To find a mean nearest-neighbour distance of 2.7681 Å, within 0.0100 Å, among 13 crystals of space group P-6m2 that contain tellurium, we calculate the mean nearest-neighbour distance of single candidates in turn, with rev-vdW-DF2 in VASP 6.6.1.

Each candidate's mean atomic mass is already available. The table below collects these values.

```
candidate,mean atomic mass (u)
NbSnTe4,120.3
CrMoTe4,109.7
VCrTe2Se2,86.0
TiWTe4,123.7
ReMoTe2Se2,115.9
SnTeSe,108.4
ZnPbTe2,131.9
Mo2Te3S,101.1
NbMo3Te8,116.8
TaNbW2Te8,138.5
NbReTe2S2,99.7
VTeSe,85.8
TaFeTe4,124.5
```

To choose the next candidate, we use a trend seen in earlier results for crystals of space group P-6m2 that contain tellurium: where the mean atomic mass is higher, the mean nearest-neighbour distance is mostly larger as well.

First we calculate ReMoTe2Se2 and find 2.6278 Å. The result is below the target. We therefore try TaNbW2Te8, with a higher mean atomic mass of 138.5 u, and obtain 2.7703 Å. That is close enough to the target of 2.7681 Å, so this crystal is our answer.